Finding the pressure that gives RhO2 (rutile) a target mean nearest-neighbour distance

This section determines the pressure for which RhO2 (rutile) attains a mean nearest-neighbour distance of 1.937 Å, to within 0.001 Å, using r2SCAN calculations in the unnamed plane-wave code. It should be kept in mind that the runs are restricted to the settings 0, 1.5, 3 and 6 GPa.

As a starting point, a run at 0 GPa yields 1.946 Å. So far the value is too high. Since pressure usually brings the atoms closer together, the next setting should lie on the side that corrects this, and 3 GPa was chosen. It gave 1.937 Å. With this result the target of 1.937 Å is met within the tolerance, and the search ends.